The aim is to find, among 10 crystals that contain silicon, a crystal whose effective hole mass is 2.495 mₑ to within 0.090 mₑ. The effective hole mass was computed with PBEsol in CP2K 2026.2, one candidate at a time. The table below gives the band gap for each candidate, as obtained in earlier calculations.

| candidate | band gap (eV) |
|---|---|
| Si2GeC3 (P6_3mc) | 1.87 |
| YTaSiGeO8 (I-4m2) | 3.46 |
| Zn2SiGeAs4 (I-4) | 0.42 |
| MgSiP2 (I-42d) | 1.47 |
| Si2GeS6 (C222) | 1.16 |
| Si9Ge2Sn (Cm) | 0.38 |
| Ti2SiGeO8 (C2/m) | 1.06 |
| Cd2SiGeAsP3 (P1) | 0.88 |
| Si5GeC6 (P3m1) | 1.86 |
| SiSbAsO7 (P6_3) | 1.90 |

For crystals that contain silicon, earlier results indicate that the effective hole mass is mostly larger where the band gap is larger. The choice of candidates follows this trend.

Starting with Si2GeS6, we obtain an effective hole mass of 0.977 mₑ.

Too low a value calls for a larger band gap. The next candidate is SiSbAsO7, at 1.90 eV, and it gives 2.516 mₑ.

The search is complete: this is the crystal being looked for.